Using PET-OMat-S in UPET 0.3.1, we vary the biaxial strain in the (0001) plane for MnFeCo4Ni2 (P3m1) until its in-plane stress comes to -5.4 GPa, within 0.5 GPa. The set of possible settings is limited to -2, -1, +1 and +2 %.

The first run, at +2 %, gives 7.1 GPa. The value so far is too high. Since more stretching needs more tensile stress, the next run uses -1 %, which gives -4.0 GPa.

We are closer, but not there yet. Going further, to -2 %, gives -5.2 GPa. That is within the tolerance, which ends the search after three runs.